Using VASP with PBEsol, the maximum zone-centre phonon frequency without LO shift is calculated for candidates from 9 crystals of space group P2_1, one at a time, until one reaches 762.1 cm⁻¹ within 10.0 cm⁻¹. Earlier calculations give the following values of mean nearest-neighbour distance for the candidates.

```
candidate	mean nearest-neighbour distance (Å)
ZrNbNO3	2.02
YAlInN3	2.00
HfSnS4	2.49
HfNbNO3	2.01
SiCO4	1.46
NbInS2O2	2.17
HfWO4	2.05
GaRu2P	2.34
TiNbNO3	1.96
```

Among crystals of space group P2_1, a larger mean nearest-neighbour distance has mostly gone with a lower maximum zone-centre phonon frequency without LO shift in earlier results. This trend is used to choose which candidate to try. First to be calculated is HfSnS4, with a maximum zone-centre phonon frequency without LO shift of 379.3 cm⁻¹. The result lies below the target. The next choice, ZrNbNO3, has a smaller mean nearest-neighbour distance of 2.02 Å and gives 769.3 cm⁻¹. This meets the target of 762.1 cm⁻¹ to within tolerance, and the search among the crystals ends.